A target band gap among crystals that contain yttrium

The aim is to find, among 12 crystals that contain yttrium, one with a band gap of 1.3 eV, within 0.1 eV. Candidates are calculated one by one with r2SCAN in GPAW 26.7.0.

From earlier calculations, the formation energy is known for every candidate:

| candidate | structure | formation energy (eV/atom) |
|---|---|---|
| YAl8Cu4 | I4/mmm | -0.3450 |
| LuYIn6 | P4/mmm | -0.4953 |
| LuY2ScO6 | I-42m | -3.1653 |
| KYSn2O6 | Fm-3m | -2.1505 |
| YAl4N5 | I4/m | -1.2913 |
| YSc2AlN4 | Cmme | -1.7262 |
| YB6 | Pm-3m | -0.4683 |
| YRe2SiC | Cmcm | -0.5833 |
| YNb5VSn6 | Cmm2 | -0.3420 |
| YSc2Al3N6 | Amm2 | -1.5041 |
| YPtSb | half-Heusler | -1.3732 |
| YAgTe2 | P-42_1m | -1.1065 |

The choice is guided by earlier results for crystals that contain yttrium: where the formation energy is higher, the band gap is mostly smaller.

First: YB6. Result: 0.0 eV. Since the value is too low, YSc2Al3N6 is tried next for its lower formation energy of -1.5041 eV/atom. It gives 1.3 eV. This crystal meets the target of 1.3 eV, and the search ends after two runs.